Which of these 8 crystals that contain cobalt has a density of 11.20 g/cm³, within 0.10 g/cm³? I calculated the density one candidate at a time with MACE-MPA-0 in MACE.

The candidates, with their mean atomic mass, which is known already:

| candidate | structure | mean atomic mass (u) |
|---|---|---|
| TiCdCo6C2 | P4/mmm | 54 |
| FeCoPd2 | Pmmm | 82 |
| ZrCo3B2 | P6/mmm | 48 |
| NbCo2Rh | P4/mmm | 78 |
| CoPd | Cmmm | 83 |
| La2CoNiS6 | R-3 | 59 |
| MnCoNi6 | R-3m | 58 |
| CoCu9Pt2 | P4/mmm | 85 |

Among crystals that contain cobalt, a higher mean atomic mass has mostly gone with a higher density in earlier results, so the search uses that as a guide. The first run is for ZrCo3B2: 7.80 g/cm³. That's too low, so next is a crystal with a higher mean atomic mass: NbCo2Rh, at 78 u. It gives 9.90 g/cm³. The result is below the target, so the next candidate should have a higher mean atomic mass. CoCu9Pt2 has 85 u and comes out at 11.22 g/cm³. This result fits, so this crystal is the answer and the search ends.